This entry finds the strain along the line at right angles to a shortest lattice vector under uniaxial stress at which the minimum direct gap of GeBi2Te2S2 (single layer) reaches 1.156 eV, within 0.005 eV. Calculations with r2SCAN in VASP supply each value. The crystal structures come from an earlier relaxation with a different method, PBEsol. Only the settings 0, +0.8, +1.6 and +3.2 % are available for this search.

Starting at 0 %, the calculation gives 1.265 eV. The first result, from a setting at the end of the range, lies above the target. The remaining settings all lie on one side, and the search picks +0.8 % from them. This run returns 1.229 eV.

The direction is right, the step too small. The next run, at +3.2 %, gives 1.155 eV. With this result inside the tolerance, the search concludes after three runs.